This entry follows a search through 13 bismuth-doped crystals for a substitution energy of 1.970 eV, within 0.100 eV. Each candidate is calculated in turn with SevenNet-0+D3(BJ), using SevenNet 0.13.0. Here is the change in volume per atom for each candidate, taken from earlier calculations.

```
candidate,crystal structure,defect,change in volume (%)
Si2Ge2SnC,P3m1,"Bi-doped, cell of 24 atoms",2.361
W4Se5S3,Cm,"Bi-doped, cell of 24 atoms",3.160
Si2GeN4,Cc,"Bi-doped, cell of 28 atoms",4.460
SbTe,P-3m1,"Bi-doped, cell of 48 atoms",0.409
Mg7ZnS8,Cmmm,"Bi-doped, cell of 48 atoms",2.162
GaIn3TeSe3,P3m1,"Bi-doped, cell of 32 atoms",2.046
TiSnSe4,P3m1,"Bi-doped, cell of 24 atoms",1.074
Ga3Se2S,P3m1,"Bi-doped, cell of 36 atoms",2.540
Ga4TeSeS2,P3m1,"Bi-doped, cell of 32 atoms",-0.595
CuInS2,I-42d,"Bi-doped, cell of 32 atoms",1.434
ZrHfS4,C2/m,"Bi-doped, cell of 36 atoms",1.613
Sn2SeS3,Pmc2_1,"Bi-doped, cell of 24 atoms",1.942
TiSn2Se3S3,P3m1,"Bi-doped, cell of 36 atoms",1.002
```

Since earlier results for bismuth-doped crystals show a larger change in volume per atom mostly going with a higher substitution energy, the search follows that pattern when choosing candidates.

First up is Bi-doped SbTe. Its substitution energy comes out at -0.243 eV. Since that is too low, we pick Bi-doped Ga3Se2S, whose change in volume per atom is larger at 2.540 %. Its result is 1.776 eV. Too low. We move to a larger change in volume per atom and try Bi-doped W4Se5S3 (3.160 %), which gives 2.032 eV. This is the crystal the search was after, found after three runs.